Candidates are drawn from 8 sheets that contain indium, and for each in turn the ionisation energy is calculated with PBEsol in VASP. The aim is a value of 5.82 eV, within 0.04 eV.

For each candidate, the mean nearest-neighbour distance has already been calculated. The values are as follows.

```
candidate	mean nearest-neighbour distance (Å)
GaIn3Te4	2.72
InSiTeS2	2.32
GaIn2S3	2.39
InCl3	2.53
InSbTeSe2	2.80
In8Te2Se5S	2.64
InSiS3	2.24
In3Se2S	2.58
```

Within sheets that contain indium, earlier work shows that a lower ionisation energy is mostly found together with a larger mean nearest-neighbour distance, and candidates are chosen accordingly.

InSiS3 is taken first. Its ionisation energy is 6.33 eV.

The value lies above the target, so InSiTeS2, whose mean nearest-neighbour distance of 2.32 Å is larger, is calculated next, giving 5.80 eV.

As the value meets the target of 5.82 eV within the tolerance, the search ends with this crystal.